**Screening crystals that contain molybdenum by elastic constant C11**

The task is to identify which of 15 crystals that contain molybdenum has an elastic constant C11 within 8.00 GPa of 423.24 GPa, calculating the elastic constant C11 with PET-MAD-S 1.6 in UPET for one candidate at a time.

For each candidate, the formation energy is known from earlier calculations:

| candidate | structure | formation energy (eV/atom) |
|---|---|---|
| Mo2SiC | R-3m | −0.094 |
| Al3Mo4 | P6/mmm | −0.129 |
| Ti2MoSiC2 | P6_3mc | −0.753 |
| TiMoCN | R3m | −0.889 |
| Hf2MoN3 | P-3m1 | −1.398 |
| Al5Mo | P6_322 | −0.259 |
| W3Mo2N5 | P-6m2 | −0.297 |
| ZrMoC2 | P4/mmm | −0.423 |
| NbCu6Mo | P-6m2 | 0.252 |
| Mo2Si3Ge | P4mm | −0.356 |
| Ti2MoCN2 | P3m1 | −1.252 |
| Zr3Mo3C2N4 | P3m1 | −0.769 |
| TaMo2 | P-3m1 | −0.102 |
| MoSiGe | I4mm | −0.255 |
| TiMo3 | P4/mmm | −0.121 |

Among crystals that contain molybdenum, a higher formation energy has mostly gone with a lower elastic constant C11 in earlier results, and the search uses this as a guide. The search begins with Mo2SiC, which gives 252.06 GPa. That is too low, so a crystal with a lower formation energy comes next: TiMoCN, with a formation energy of −0.889 eV/atom. It gives 425.45 GPa. This value matches the target of 423.24 GPa within the tolerance, so the search ends with this crystal.